The target is a minimum direct gap of 1.45 eV for Zn4SeS3 (P3m1), within 0.01 eV. To find the strain along [0001] under uniaxial stress that gives it, runs with LDA in Quantum ESPRESSO were made. At present, runs can be set up at -1, 0, +1 and +2 % only.

Starting at 0 %, the calculation yields 1.59 eV.

The result exceeds the target. To find which way to move, a second run is made at +1 %, with 1.52 eV.

The last two runs, joined by a straight line, point to about +2.0 %. Taking the nearest setting, +2 %, gives 1.44 eV.

With this, the search is complete after three runs.